For NaCNO (R3m), the question was at which pressure its mean nearest-neighbour distance would equal 1.4730 Å, to within 0.0020 Å. Runs with r2SCAN in VASP 6.6.1 were made to answer it. Only the settings 0, 2.5, 5 and 7.5 GPa were available for the runs.

At 7.5 GPa, the first run gave 1.4664 Å. The result up to this point had been too low. As pressure usually brings the atoms closer together, 5 GPa lay on the side that should correct this, and it gave 1.4772 Å. No setting met the tolerance. The neighbouring settings 5 GPa and 7.5 GPa bracketed the target of 1.4730 Å, and the nearer result came from 5 GPa, at 1.4772 Å. Linear interpolation between them placed the target at about 6.0 GPa.